# Shear modulus across crystals of four elements: locating a wanted value

Among 11 crystals of four elements, we want one with a shear modulus of 23 GPa, give or take 3 GPa. The calculations use MACE-MPA-0 in MACE and treat one candidate per run. For each candidate, the volume per atom is already available from earlier calculations. The values are as follows.

| candidate | volume per atom (Å³) |
|---|---|
| ScGa3In2N6 (P31m) | 13.557 |
| Ga5Sb2As2P (Cm) | 25.303 |
| TaNbV2O8 (C2/m) | 11.597 |
| HfTa2ZnO8 (P2) | 11.961 |
| Ta4Nb2CN2 (P1) | 13.799 |
| KHf2AlO6 (Fm-3m) | 14.063 |
| Zn2AlGa3O8 (R-3m) | 10.555 |
| NiPtSiGe (P2_1/m) | 14.557 |
| Si4Ge4PbC (Imm2) | 20.971 |
| AlGaIn4As6 (Cm) | 27.594 |
| TaNbAl2Fe4 (R-3m) | 12.978 |

In earlier results for crystals of four elements, the shear modulus has mostly been lower where the volume per atom is larger, so the volume per atom serves as a guide for picking candidates.

1. The first candidate is NiPtSiGe, and its shear modulus comes out as 57 GPa.
2. That is too high, so the next candidate has a larger volume per atom: Si4Ge4PbC, with 20.971 Å³. It gives 27 GPa.
3. Since the value is too high, we pick Ga5Sb2As2P, whose volume per atom is larger at 25.303 Å³. The calculation gives 30 GPa.
4. Here the rule of thumb fails: the result for Ga5Sb2As2P lies further from the target. The volume per atom is only part of the picture, and the search continues. Since the value is too high, we pick AlGaIn4As6, whose volume per atom is larger at 27.594 Å³. The calculation gives 23 GPa.

Its result is within the tolerance, so the search stops here with this crystal as the answer.